Among 13 crystals that contain aluminium, the search looks for a minimum direct gap of 3.56 eV, within 0.20 eV. Each candidate is calculated in turn with PBE+D3 in CP2K. The volume per atom of each candidate, known from earlier calculations:

```
candidate   structure  volume per atom (Å³)
Al3GaSb4        I-42m                  29.9
ZnAl2S4           I-4                  20.5
GaAl3N4         I-42m                  10.8
AlInCu2Se4        I-4                  23.2
Al2GaAs3         P3m1                  23.3
AlGa2InAs4      P-4m2                  24.7
LiAlO2           R-3m                   8.0
AlHO2          Cmc2_1                   8.0
Al4SbAs3         Amm2                  24.8
AlGaSbAs          R3m                  26.6
AlClO            Pmmn                  15.1
Al2Se3           C2/m                  22.4
Al2GaInN4         I-4                  12.0
```

Earlier results for crystals that contain aluminium show that those with a larger volume per atom mostly have a smaller minimum direct gap. This guides the choice here.

Calculated first, Al2GaInN4 has a minimum direct gap of 2.08 eV. To bring the value up, LiAlO2 follows, whose volume per atom of 8.0 Å³ is smaller. Result: 6.62 eV. A linear estimate gives a volume per atom of about 10.7 Å³. The closest remaining candidate is GaAl3N4, at 10.8 Å³, with 3.47 eV. The match to 3.56 eV identifies this crystal as the one sought. Three runs were made in all.